The target is an in-plane stress of 1.55 GPa for AlGaAsN (P3m1), within 0.30 GPa. I varied the biaxial strain in the (0001) plane and calculated each setting with PBEsol in VASP 6.6.1. The settings available to me are -1.6, -0.8, +0.8 and +1.6 %, and nothing in between.

The first run, at +1.6 %, gives 3.14 GPa. The current value is too high. The relevant fact here is that more stretching needs more tensile stress. Following it, the next setting is −0.8 %. That run gives −1.69 GPa. From the last two runs, a linear estimate gives about +0.81 %. The closest available choice is +0.8 %. The result there is 1.60 GPa. That is close enough to the target of 1.55 GPa, and I stopped there.